Our aim was to tune the strain along [100] under uniaxial stress until the band gap of SiO2 (rutile) came within 0.006 eV of 5.126 eV. All runs were done in VASP 6.6.1 with RPBE+D3. The runs were limited to -1, 0, +1 and +2 %, so no other settings were available to us.

At 0 %, the result is 5.164 eV. The value is above the target, but from a single run we do not know in which direction to move. A second run at +2 % gives 5.092 eV. A linear estimate based on the last two runs gives about +1.1 %. We ran +1 %, as close to that as possible, and obtained 5.122 eV. That is within the tolerance, so the search stops here.

All of the runs described so far are summarised in the table below, in the order in which they were made.

| strain (%) | band gap (eV) |
|---|---|
| 0 | 5.164 |
| 2 | 5.092 |
| 1 | 5.122 |